Among 12 crystals of space group R-3m, I searched for one with a density of 5.6 g/cm³, within 0.2 g/cm³. The calculations used PBE+D3(BJ) in CP2K 2026.2, one candidate per run.

Each candidate's mean atomic mass is already available. I list them below.

```
candidate   mean atomic mass (u)
KBiO2                      70.02
BP                         20.89
AgBiS2                     95.24
Sr2IN                      79.04
BaHgO2                     92.48
GaAlAs2                    61.64
LiAsO2                     28.46
AlP                        28.98
Cs2ZnSeSO6                 48.93
GaP                        50.35
InP                        72.90
Hg2PBr                    128.01
```

Earlier results for crystals of space group R-3m show that those with a higher mean atomic mass mostly have a higher density. I used that to choose among the candidates.

1. The search began with BP. That gives 3.0 g/cm³.
2. This falls short. GaAlAs2 has a higher mean atomic mass, 61.64 u, so I tried it next. It gives 5.5 g/cm³.

That settles it, after two runs in total.